# Which of the crystals that contain mercury has the minimum direct gap we are after?

Which of 10 crystals that contain mercury has a minimum direct gap of 0.84 eV, within 0.10 eV? To find out, we calculate the minimum direct gap with r2SCAN in Quantum ESPRESSO, one candidate at a time. These calculations start from structures that had already been relaxed with another method, PBE.

Here is the known mean atomic mass for each candidate:

```json
[
  {"candidate": "MgHgS2 (P3m1)", "mean atomic mass (u)": 72.25},
  {"candidate": "RbHgF3 (cubic perovskite)", "mean atomic mass (u)": 68.61},
  {"candidate": "Zn4HgS5 (I-4m2)", "mean atomic mass (u)": 62.24},
  {"candidate": "Zn2CdHgS4 (P3m1)", "mean atomic mass (u)": 71.50},
  {"candidate": "CdHgS2 (P3m1)", "mean atomic mass (u)": 94.28},
  {"candidate": "Mg2Zn2HgO5 (R3m)", "mean atomic mass (u)": 46.00},
  {"candidate": "Cd4HgS5 (I-4m2)", "mean atomic mass (u)": 81.05},
  {"candidate": "HgPdO2 (Pmna)", "mean atomic mass (u)": 84.75},
  {"candidate": "Li6HgCl8 (Fm-3m)", "mean atomic mass (u)": 35.06},
  {"candidate": "Zn3HgS4 (P3m1)", "mean atomic mass (u)": 65.62}
]
```

Past results for crystals that contain mercury point the way, since a higher mean atomic mass in these crystals has mostly come with a smaller minimum direct gap.

The search begins with CdHgS2, giving 0.35 eV. That is too low, so the next pick has a lower mean atomic mass: HgPdO2, at 84.75 u. It gives 0.21 eV. HgPdO2 breaks the rule of thumb. Its result lies further from the target, which shows that the mean atomic mass alone does not decide the outcome. Since the value falls short, we look for a lower mean atomic mass and choose MgHgS2, with 72.25 u. Its result is 0.97 eV. That is too high, so the next pick has a higher mean atomic mass: Cd4HgS5, at 81.05 u. It gives 0.89 eV. This crystal fits the target of 0.84 eV, and the search ends here.